**Finding the right pressure for a target volume per atom of MgAg (CsCl type)**

We want to find the pressure at which MgAg (CsCl type) has a volume per atom of 16.54 Å³, to within 0.07 Å³. The calculations use PBEsol+D3(BJ) in GPAW. Only the settings 0, 2, 4, 6 and 8 GPa can actually be computed here.

We start at 0 GPa and get 16.73 Å³.

The current value is too high. From physics, pressure lowers the volume per atom, so the search moves on to 4 GPa. The result is 16.04 Å³.

Drawing a straight line through the last two results, we expect the target at about 1.1 GPa. At 2 GPa, the nearest setting we can use, the result is 16.36 Å³.

So the search ends without a match. Between 0 GPa and 2 GPa the result crosses 16.54 Å³, yet both results miss the tolerance. We report 2 GPa, which gives 16.36 Å³, as the closest. A linear estimate puts the target at about 1.0 GPa.